Goal: one of 10 crystals of 5 elements with an effective electron mass of 1.04 mₑ, within 0.04 mₑ. Candidates are calculated singly with PBE in VASP 6.6.1. I list below the known band gap of the candidates, as obtained in earlier calculations.

```json
[
  {"candidate": "Sc2GaInCd2O8", "structure": "C2/m", "band gap (eV)": 1.81},
  {"candidate": "Mg3Cd3TeSe2S3", "structure": "P31m", "band gap (eV)": 1.37},
  {"candidate": "Mg2Zn2Cd2Se5S", "structure": "P3m1", "band gap (eV)": 1.01},
  {"candidate": "MgHfZnSiO6", "structure": "R3", "band gap (eV)": 3.91},
  {"candidate": "KSrCO3F", "structure": "P-6m2", "band gap (eV)": 4.08},
  {"candidate": "CsKH4SO5", "structure": "Cm", "band gap (eV)": 3.79},
  {"candidate": "Mg4ZnHg3Te6Se2", "structure": "Cm", "band gap (eV)": 0.62},
  {"candidate": "CsCuH4SO5", "structure": "Cm", "band gap (eV)": 2.43},
  {"candidate": "Al2GaIn5As2P6", "structure": "Cm", "band gap (eV)": 0.41},
  {"candidate": "ZrHfTiGeO8", "structure": "I-4", "band gap (eV)": 3.13}
]
```

Among crystals of 5 elements, a larger band gap has mostly gone with a larger effective electron mass in earlier results, and this guides my choice.

First I calculate Mg3Cd3TeSe2S3 and get 0.16 mₑ.

Too low, so I move to a larger band gap and pick ZrHfTiGeO8 (3.13 eV). The result is 2.36 mₑ.

Drawing a straight line through the last two points, I expect the target near a band gap of 2.07 eV. I take Sc2GaInCd2O8, at 1.81 eV the nearest one left, and get 0.25 mₑ.

The straight line through the last two results crosses the target at a band gap near 2.30 eV. The nearest candidate still open is CsCuH4SO5, with 2.43 eV, and its result is 1.06 mₑ.

That matches the target of 1.04 mₑ within the tolerance, and I stop after four runs.